Elastic constant C13 of TlBiS2 (R-3m) as a function of pressure

Target: an elastic constant C13 of 51.90 GPa for TlBiS2 (R-3m), within 2.00 GPa. Setting varied: pressure. Method: PET-OMAD-S in UPET 0.3.1. Keep in mind that the calculations are available at 0, 2, 4 and 6 GPa and at no other settings.

Run 1 is at 0 GPa and yields 31.87 GPa.

We began at the edge of the range of settings, and the value fell short. The search can only continue on the remaining side, and the next candidate is 4 GPa, giving 52.70 GPa.

That meets the target within the tolerance, which ends the search after two runs.